## Selection from crystals that contain lead by effective electron mass

The aim is to identify, among 13 crystals that contain lead, one with an effective electron mass of 0.18 mₑ (within 0.03 mₑ), calculating candidates one after another with LDA in GPAW. Each candidate's minimum direct gap has been obtained in earlier calculations. The values are summarised in the following table.

```
candidate   structure  minimum direct gap (eV)
Ge2PbTe2Se       P3m1                     0.41
RbNaPb2Cl6     P4/mmm                     1.46
PbTe        rock salt                     0.53
CsPbBr2Cl      P4/mmm                     1.14
Ti2SnPb3O9         Cm                     2.48
HfSiGePbO8        P-1                     1.39
SrHfTiPbO6      F-43m                     2.62
MoPbO4         I4_1/a                     2.58
TaPb2BiO6        I4/m                     1.70
MgPbSe2           R3m                     1.50
SiPbC2           P3m1                     0.53
GePbTeSe          R3m                     0.32
BaSn2PbO6      P4/mmm                     2.07
```

For crystals that contain lead, earlier results indicate that the effective electron mass is mostly larger where the minimum direct gap is larger. This relation was used to choose candidates.

First in line is SrHfTiPbO6, yielding 0.64 mₑ. Too high. A crystal with a smaller minimum direct gap is chosen, HfSiGePbO8 (1.39 eV), and gives 0.35 mₑ. As the value is above the target, CsPbBr2Cl is chosen next for its smaller minimum direct gap of 1.14 eV, and it gives 0.17 mₑ. Hence this crystal is the one being looked for, and no further candidates need to be examined.